## Looking through crystals that contain zirconium for a given minimum direct gap

Of 12 crystals that contain zirconium, I want the one whose minimum direct gap is 2.222 eV, within 0.050 eV. Calculations with revPBE in SIESTA are done for one candidate at a time. The formation energy of each candidate is known from earlier calculations and is listed below.

| candidate | structure | formation energy (eV/atom) |
|---|---|---|
| ZrP2S6 | Fdd2 | -0.7509 |
| Ba2ZrTiO6 | Fm-3m | -3.1786 |
| ZrGeO4 | Cmmm | -2.2475 |
| ZrHf3O8 | P-43m | -3.3015 |
| Sr2ZrSnO6 | P4/mmm | -2.6144 |
| Sr2ZrHfN4 | C2/m | -1.4895 |
| ZrGeN2 | R-3m | -0.6248 |
| ZrSnPb2O6 | P4/mmm | -1.7540 |
| ZrTi2Pb3O9 | P4/mmm | -2.3401 |
| ZrMoO5 | Pm | -2.4547 |
| Zr2SnPbO6 | P4/mmm | -2.3879 |
| RbZr2InO6 | I-42m | -2.4567 |

Earlier results for crystals that contain zirconium show that those with a higher formation energy mostly have a smaller minimum direct gap. This guides the choice of the next candidate. ZrGeN2 is calculated first and gives 1.149 eV. The result is below the target. I turn to a crystal with a lower formation energy, Sr2ZrHfN4 (-1.4895 eV/atom), which gives 0.801 eV. Against the tendency, Sr2ZrHfN4 moved the value away from the target. Formation energy is clearly not all that counts. I continue. Since the value is too low, a lower formation energy is needed. Sr2ZrSnO6 has -2.6144 eV/atom and gives 2.266 eV. With this, the crystal that meets the target of 2.222 eV is found, and the search ends.